For FeNi (P4/mmm), the maximum atomic spin moment should reach 2.52 μB, within 0.01 μB. The task is to find the pressure at which this happens. Each run is a PBEsol calculation in ABINIT 10.8.3. The atomic positions and cells were relaxed with PBE beforehand. Runs are possible only at the following settings: 0, 5, 10 and 20 GPa.

The first run, at 0 GPa, gives 2.68 μB. A value above the target at the end of the range leaves only one direction open. The run with 10 GPa comes next and gives 2.60 μB. The last two runs define a straight line. This line reaches the target at roughly 20.0 GPa. The run at the nearest setting, 20 GPa, gives 2.52 μB. This result is within the tolerance of the target. The search ends here.